The aim is to find, among 17 crystals that contain zinc, one with a formation energy of -0.4350 eV/atom, give or take 0.0500 eV/atom. Candidates are calculated one by one with LDA in CP2K 2026.2.

Here is the mean nearest-neighbour distance for each candidate, taken from earlier calculations.

```
candidate   structure  mean nearest-neighbour distance (Å)
Zn3SiGe2N6       C2/m                                 1.99
ZnCdTe2          R-3m                                 2.87
ZnSn3O4          Pmm2                                 2.09
Mg6ZnSn        P4/mmm                                 3.03
ZnSnS2         P4/mmm                                 2.67
Zn2Sn2SeS3       P3m1                                 2.43
MgZn2CdTe4         Pm                                 2.66
ZnCuO2           P4mm                                 1.94
Zn2HgSbP         P4mm                                 2.58
Zn3CdSeS3        P3m1                                 2.34
ZnSiGe2Te2        R3m                                 2.46
Zn4TeSe3         Pmm2                                 2.44
Zn3Hg2SeS4       Imm2                                 2.37
MgZnCdS3       C222_1                                 2.39
MgZn2O3        P6_3mc                                 1.96
ZnGeP2          I-42d                                 2.31
MgZn3Se4         P3m1                                 2.43
```

Earlier results for crystals that contain zinc show that those with a larger mean nearest-neighbour distance mostly have a higher formation energy, which helps guide the choice.

We start with ZnCdTe2. Its formation energy comes out at -0.2058 eV/atom. The result is above the target. Moving to a smaller mean nearest-neighbour distance, we try ZnSnS2 (2.67 Å), which gives -0.4525 eV/atom. This crystal fits the target, and the search ends here.